Adjustment of biaxial strain in the (0001) plane toward a set maximum zone-centre phonon frequency without LO shift for Cd4TeS3 (P3m1)

The aim was to find the biaxial strain in the (0001) plane at which the maximum zone-centre phonon frequency without LO shift of Cd4TeS3 (P3m1) reached 300.29 cm⁻¹, within 0.70 cm⁻¹. Calculations with r2SCAN in VASP were used. Runs were possible only at -3.6, -2.4, -1.2 and 0 %.

At 0 %, the first run gave 290.24 cm⁻¹. Since the opening run sat at the edge of the available settings and came out too low, only one direction was left to search. −1.2 % followed and returned 294.91 cm⁻¹.

A straight line through the two latest runs gave about −2.6 % for the target, so the next run was at −2.4 %, the closest available. It gave 300.13 cm⁻¹. This was within the tolerance, and the search for 300.29 cm⁻¹ ended after three runs.